Which of 12 films that contain copper had an electron affinity of 3.734 eV, within 0.030 eV? The electron affinity was calculated for one candidate at a time with LDA in GPAW. Before these calculations, the crystal structures had been relaxed with PBE.

Earlier calculations had already given the band gap of each candidate, as listed below.

<table>
<tr><th>candidate</th><th>crystal structure</th><th>film</th><th>band gap (eV)</th></tr>
<tr><td>CuAgBr2(11-20)</td><td>P3m1</td><td>8.3 Å</td><td>1.099</td></tr>
<tr><td>Cu2HgI4(101)</td><td>I-42m</td><td>16.7 Å</td><td>0.774</td></tr>
<tr><td>Cu6Ag2SeO3(0001)</td><td>–</td><td>12 Å, Se at the surface</td><td>0.897</td></tr>
<tr><td>AlCuSe2(110)</td><td>I-42d</td><td>10.0 Å</td><td>1.220</td></tr>
<tr><td>GaCuS2(110)</td><td>I-42d</td><td>5.7 Å</td><td>1.078</td></tr>
<tr><td>InCuSe2(110)</td><td>I-42d</td><td>4.1 Å</td><td>1.113</td></tr>
<tr><td>CuSi2P3(11-20)</td><td>P3m1</td><td>3.8 Å</td><td>0.819</td></tr>
<tr><td>GaCuSe2(110)</td><td>I-42d</td><td>8.0 Å</td><td>0.936</td></tr>
<tr><td>CuAgAs2S2(100)</td><td>Pmn2_1</td><td>5.8 Å</td><td>0.996</td></tr>
<tr><td>CuCl(11-20)</td><td>wurtzite</td><td>5.7 Å</td><td>2.119</td></tr>
<tr><td>CuInS2(110)</td><td>I-42d</td><td>9.9 Å</td><td>0.529</td></tr>
<tr><td>Cu3AgO2(0001)</td><td>–</td><td>12 Å, O at the surface</td><td>0.790</td></tr>
</table>

This rule held for films that contain copper in earlier results: those with a larger band gap mostly had a smaller electron affinity. It shaped the order of the search. The calculation for GaCuSe2(110), the first candidate, gave 4.477 eV. That was too high, so the next candidate had a larger band gap: AlCuSe2(110), with 1.220 eV. It gave 4.390 eV. Too high, and the search moved to a larger band gap, choosing CuCl(11-20) (2.119 eV), which gave 3.753 eV. This crystal met the target, and the search ended there.